The task is to find the strain along [001] under uniaxial stress that brings the volume per atom of Ce2AsICl2 (P4mm) to 24.924 Å³, within 0.020 Å³. Each run is a calculation with PBEsol in VASP. The calculations are limited to the settings 0, +1, +2 and +3 %.

At 0 %, the calculation gives 24.823 Å³.

Physics helps here: stretching a crystal usually gives it more volume. The current value is too low. So we move to +1 %. Its result is 24.934 Å³.

The result agrees with the target 24.924 Å³ within the tolerance. We stop after two runs.